The question here is at which share of S replaced by Se the lattice parameter b of WMoS4 (single layer) reaches 5.54 Å, within 0.01 Å. I answer it with calculations using PBEsol in Quantum ESPRESSO 7.5. For reference, the settings that can be run are 0, 25, 50, 75 and 100 %. Values in between cannot be computed directly.

I start at 75 %, which gives 5.60 Å.
Too high so far. Since a single run gives no direction, a second one follows at 100 %, with 5.66 Å.
Linearly, the last two runs point to about 50 %. The run at 50 %, as close as the settings allow, gives 5.54 Å.
This meets the target of 5.54 Å within the tolerance, which ends the search.